Calculations with PBEsol in VASP 6.6.1 are used, one candidate at a time, to find which of 14 crystals of space group R-3m that contain tellurium has a minimum direct gap of 1.18 eV to within 0.08 eV.

Values of the formation energy, known from earlier calculations, are collected below for all candidates.

```
candidate,formation energy (eV/atom)
KYTe2,-1.394
SnPb4Te3S2,-0.400
LiBiTe2,-0.520
CsTe2O6,-1.310
LiSbTe2,-0.446
KLuTe2,-1.310
Pb5Te4Se,-0.404
Sr2TeS,-1.925
CaZnTe2,-0.811
CdPb3Te4,-0.342
KLaTe2,-1.447
Pb4TeSe3,-0.495
SnPbTe2,-0.330
CsBiTe2,-0.611
```

Among crystals of space group R-3m that contain tellurium, a higher formation energy has mostly gone with a smaller minimum direct gap in earlier results, and the choice of candidates follows this.

First, LiBiTe2 is calculated, giving a minimum direct gap of 1.04 eV.

Next comes CsBiTe2, chosen for its lower formation energy of -0.611 eV/atom because the last result was too low, and it yields 1.23 eV.

The tolerance is satisfied, which identifies this crystal as the one the search was looking for.